Search among films with (001) faces by electron affinity

Sought is the one among 14 films with (001) faces whose electron affinity equals 4.60 eV within 0.20 eV. Each candidate is calculated in turn with r2SCAN using VASP. Earlier calculations give the following values of band gap for the candidates.

| candidate | crystal structure | film | band gap (eV) |
|---|---|---|---|
| AlSiP3(001) | Pnma | 9.1 Å | 0.454 |
| KNaTe(001) | Pnma | 18.5 Å | 2.409 |
| ScGaO3(001) | Pnma | 5.0 Å | 3.440 |
| RhSbS(001) | P2_13 | 6.0 Å | 0.478 |
| Al2Si2O7(001) | C2/c | 8.8 Å | 5.456 |
| NaBF4(001) | Cmcm | 6.9 Å | 8.846 |
| CdO(001) | rock salt | 18.8 Å | 0.149 |
| In2AsP(001) | P2_13 | 3.7 Å | 2.046 |
| C(001) | Ia-3 | 4.5 Å, H-capped | 3.306 |
| CaI2(001) | Pnnm | 6.8 Å | 3.930 |
| KSbS2(001) | C2/c | 8.8 Å | 1.613 |
| Al2Ga2GeO8(001) | C2/m | 15.2 Å | 2.117 |
| TlCl(001) | rock salt | 19.0 Å | 3.205 |
| Na4ZnCdS4(001) | I222 | 16.3 Å | 2.745 |

For films with (001) faces, earlier results point to a trend: a larger band gap mostly comes with a smaller electron affinity. The choice of candidates follows it.

For AlSiP3(001), the first candidate, the result is 4.91 eV.

The next candidate, RhSbS(001), has a larger band gap (0.478 eV), as the last result was too high. It gives 4.53 eV.

This is the crystal that was looked for, and the search ends here.